### Finding a chosen mean nearest-neighbour distance in one of the crystals that contain cobalt

Search over 12 crystals that contain cobalt. Target mean nearest-neighbour distance: 2.42 Å within 0.01 Å. Each candidate is a separate PW91 calculation in SIESTA.

Known mean atomic mass of each candidate:

\begin{tabular}{lrr}
\hline
candidate & structure & mean atomic mass (u) \\
\hline
Al2CoRh & C2/m & 53.95 \\
CoNi4Si10 & Immm & 38.30 \\
Co3NiSi3Ge & Pm & 49.05 \\
CoSi & P2\_13 & 43.51 \\
Al3CoCu & P3m1 & 40.69 \\
CoNiSi2 & Pmn2\_1 & 43.45 \\
CoCu9Pt2 & P4/mmm & 85.08 \\
CoPd & R-3m & 82.68 \\
AlCo & CsCl type & 42.96 \\
CoSi2 & I4/mmm & 38.37 \\
ZrCoNi2Si4 & Pm & 47.49 \\
MnCoCu5Pd & Pmm2 & 67.25 \\
\hline
\end{tabular}

Among crystals that contain cobalt, a higher mean atomic mass mostly goes with a larger mean nearest-neighbour distance. This is known from earlier results. The search uses it to pick candidates.

The search starts with Al3CoCu, which gives 2.44 Å.

The value is too high, so the search moves to a lower mean atomic mass. CoNi4Si10 has 38.30 u, and its result is 2.34 Å.

The value is too low, so the search moves to a higher mean atomic mass. CoSi2 has 38.37 u, and its result is 2.36 Å.

Search ended without a match. From the results so far and the search rule, the wanted crystal should have a mean atomic mass between 38.37 u and 40.69 u. No untried candidate has a mean atomic mass in that range. Closest result: Al3CoCu, at 2.44 Å.